The task is to find which of 11 crystals that contain indium has an effective electron mass of 0.903 mₑ, within 0.020 mₑ. The effective electron mass is calculated for one candidate at a time with PBE in GPAW 26.7.0. Before these calculations, the structures had been relaxed with PBEsol.

We start from the band gap of the candidates, taken from earlier calculations and collected in the table below.

```
candidate  structure  band gap (eV)
AlInAs2        P-4m2          0.718
AlIn3O6           Cm          1.200
AlGa2InP4         Pm          1.264
InB3N4         P-43m          3.450
ScAlIn2O6         R3          2.769
InHO2         Pmn2_1          2.141
AlInAsP         Pmm2          1.107
AlInCu2O4      P-3m1          0.725
InP         wurtzite          0.749
ScGa2InO6         R3          2.861
Ga2InAsP2       P3m1          0.762
```

Earlier results for crystals that contain indium show that those with a larger band gap mostly have a larger effective electron mass. This guides which candidate to try next.

For the first candidate, AlGa2InP4, the calculation gives 0.149 mₑ. The target lies above this result, so the search continues with InB3N4, which has a larger band gap of 3.450 eV. It yields 0.908 mₑ. This is the crystal the search was looking for.